The question here is at which strain along [001] under uniaxial stress the volume per atom of TaPb2AsO6 (Amm2) reaches 14.38 Å³, within 0.02 Å³. We answer it with PBEsol calculations in VASP 6.6.1. The available settings for this search are -2, -1, 0, +1 and +2 %, so the answer has to be taken from these alone.

A first calculation at 0 % gives a value of 14.58 Å³.

Because stretching a crystal usually gives it more volume, a result that is too high tells us which side of the range to try next. We therefore choose −2 % and obtain 14.37 Å³. This is within the tolerance, and the search ends with two runs in total.